For LaLu2YO6 (Pm), find the strain along [100] under uniaxial stress that gives a transverse strain of 0.246 %, to within 0.050 %. You compute each setting with revTPSS in VASP. For this task, you pick your runs from -2, -1, +1 and +2 % and from nothing else.

You start at -2 % and obtain 0.560 %.
The current value is too high. From physics we know that a crystal that is stretched in one direction usually shrinks across it, so -1 % is the sensible next choice. It yields 0.277 %.
With this result the search is complete.